Finding the pressure that gives KLaO2 (R-3m) the wanted mean nearest-neighbour distance

For KLaO2 (R-3m), which pressure gives a mean nearest-neighbour distance of 2.54 Å within 0.01 Å? Calculations with PBEsol in Quantum ESPRESSO 7.5 answer this. The calculations cover 0, 2.5, 5 and 7.5 GPa. No other settings are available.

Start at 2.5 GPa. Result: 2.52 Å. The last result was too low. The next step follows because pressure usually brings the atoms closer together. It is 0 GPa, which gives 2.54 Å. The target was 2.54 Å. This result is within the tolerance, so the search stops.